For Ta3Sn (Pm-3n), the biaxial strain in the (001) plane is sought at which the density comes to 14.27 g/cm³, with a tolerance of 0.03 g/cm³. The runs are PBE calculations performed in SIESTA 5.4.2. Calculations can be carried out only at -1.2, 0, +1.2 and +2.4 %.

A first calculation at -1.2 % gives 14.71 g/cm³.

The current value is too high. It is known that stretching a crystal usually lowers its density. The search therefore moves to +1.2 %, which yields 14.28 g/cm³. This value meets the target of 14.27 g/cm³ within the tolerance, and no further run is needed.